Calculations with PBE (VASP 6.6.1) were run on one candidate after the other to find which of 12 crystals that contain copper has a density of 3.5 g/cm³, with a tolerance of 0.3 g/cm³.

Each candidate's mean atomic mass, known before the search, is shown below.

| candidate | mean atomic mass (u) |
|---|---|
| AlCu6 (P6/mmm) | 58.3 |
| Al7Cu (Fm-3m) | 31.6 |
| KCu3C (Pm-3m) | 48.3 |
| HfCuSi3 (P4mm) | 65.3 |
| Cu2W (P4/mmm) | 103.6 |
| Nb2Cu (P6/mmm) | 83.1 |
| CsCu6 (Pm-3m) | 73.5 |
| Ta2Cu (cubic Laves) | 141.8 |
| Sc2Cu3 (Pm-3m) | 56.1 |
| YCu6ClO8 (Fm-3m) | 39.6 |
| K4CuPb (P6/mmm) | 71.2 |
| CuSn2 (I4/mmm) | 100.3 |

The choice of candidates was guided by earlier results for crystals that contain copper, in which those with a higher mean atomic mass mostly show a higher density.

The search opens with AlCu6, whose density comes out at 6.7 g/cm³. Too high. A crystal with a lower mean atomic mass is chosen, Al7Cu (31.6 u), and gives 3.3 g/cm³. This crystal is therefore the one sought, and the search ends here.